The search covers 14 crystals of space group C2/m and stops at one whose mean nearest-neighbour distance is 2.63 Å, within 0.03 Å. Calculations use PBEsol in the unnamed plane-wave code, one candidate per run.

Already known for every candidate is the mean atomic mass, listed here:

\begin{tabular}{lr}
\hline
candidate & mean atomic mass (u) \\
\hline
Sc4GaN5 & 31.96 \\
Mg2TaN3 & 45.26 \\
Sc2AlIn2N5 & 41.66 \\
YAl4N5 & 26.69 \\
NbInO4 & 45.29 \\
FePd & 81.13 \\
In2Se3 & 93.31 \\
NaLiGa8 & 58.77 \\
Ta2ZnCd3N6 & 70.71 \\
ZrHfGe2O8 & 45.25 \\
Na2Cu2TeO6 & 36.06 \\
ReW7 & 184.14 \\
Zn2AlGa2InO8 & 38.57 \\
TiNb2N3 & 45.95 \\
\hline
\end{tabular}

Earlier results for crystals of space group C2/m show that those with a higher mean atomic mass mostly have a larger mean nearest-neighbour distance. The search uses this to choose the next candidate. The first candidate is Na2Cu2TeO6, with a mean nearest-neighbour distance of 2.01 Å. The result is too low, so the next candidate has a higher mean atomic mass: In2Se3, with 93.31 u. It gives 2.62 Å. That is within the tolerance, which ends the search with this crystal.